Using PBE+D3(BJ) in CP2K, I looked for the strain along [110] under uniaxial stress that brings the volume per atom of LaAlO3 (cubic perovskite) to 11.103 Å³, to within 0.020 Å³. I should say that runs are possible at -3, -1.5, 0, +1.5 and +3 % and at nothing in between.

I started at −3 %, which gave 10.707 Å³. Up to now the value is too low. It is known that stretching a crystal usually gives it more volume. Following that, the search moves on to −1.5 %, where the result is 10.801 Å³. Drawing a straight line through the last two results puts the target at roughly +3.3 %. The closest setting I could use was +3 %, and it gave 11.097 Å³. That meets the target within the tolerance, so there was no need to go further. In all, the search used three runs.